Finding the strain along [100] under uniaxial stress at which Ta2NbSbO10 (Pm) reaches a target mean nearest-neighbour distance

For Ta2NbSbO10 (Pm), which strain along [100] under uniaxial stress brings the mean nearest-neighbour distance to 1.925 Å, within 0.001 Å? We calculate it with PBE, using VASP 6.6.1. The settings we can actually compute are -1, 0, +1 and +2 %, and no others.

The first run, at 0 %, gives 1.920 Å. That is too low. One run does not tell us which way to go, so we try +2 % next and get 1.909 Å. The linear estimate from the last two runs is about -0.9 %. The nearest setting we can use is -1 %: 1.925 Å. The result matches 1.925 Å within the tolerance, which ends the search after three runs.